Searching films that contain phosphorus for a target maximum atomic spin moment

The aim is to find, among 13 films that contain phosphorus, one with a maximum atomic spin moment of 2.311 μB, to within 0.050 μB. Candidates are calculated one after another with PBE, using GPAW.

From previous calculations, the mean nearest-neighbour distances of the candidates are:

| candidate | crystal structure | film | mean nearest-neighbour distance (Å) |
|---|---|---|---|
| Fe2CuAuP2(001) | – | 8 Å, P at the surface | 2.7058 |
| Mn3BP2(001) | – | 9 Å, B at the surface | 2.1665 |
| VMnP(100) | P4/nmm | 3.5 Å | 2.3934 |
| MnCdPI(11-20) | P3m1 | 3.9 Å | 2.5818 |
| CsMn2P2(101) | I4/mmm | 3.7 Å | 2.4884 |
| KMnP(100) | P4/nmm | 9.5 Å | 2.5890 |
| Mn3P2Te(001) | – | 9 Å, Te at the surface | 2.3404 |
| CaCo2P2(100) | I4/mmm | 7.7 Å | 2.2929 |
| CrFeBP(100) | Pmn2_1 | 6.8 Å | 2.1228 |
| MnCoP(010) | Pnma | 5.2 Å | 2.2424 |
| MnP(001) | – | 9 Å, P at the surface | 2.2816 |
| Mn3AsP2(001) | – | 9 Å, As at the surface | 2.3012 |
| Cr3SbP2(001) | – | 9 Å, Sb at the surface | 2.3728 |

Earlier results for films that contain phosphorus show that those with a larger mean nearest-neighbour distance mostly have a larger maximum atomic spin moment. This guides the choice of the next candidate.

The first candidate is Mn3P2Te(001), with a maximum atomic spin moment of 2.454 μB.

Above the target. Next is Mn3AsP2(001), with a mean nearest-neighbour distance of 2.3012 Å, which is smaller. The calculation gives 2.413 μB.

The linear estimate from the last two results is a mean nearest-neighbour distance of about 2.2037 Å. The closest remaining candidate is Mn3BP2(001) (2.1665 Å). It gives 2.055 μB.

From the last two results, a straight line meets the target at a mean nearest-neighbour distance of roughly 2.2628 Å. Among those left, MnP(001) is nearest with 2.2816 Å, and its result is 2.320 μB.

This crystal is the one that was looked for, so the search stops here.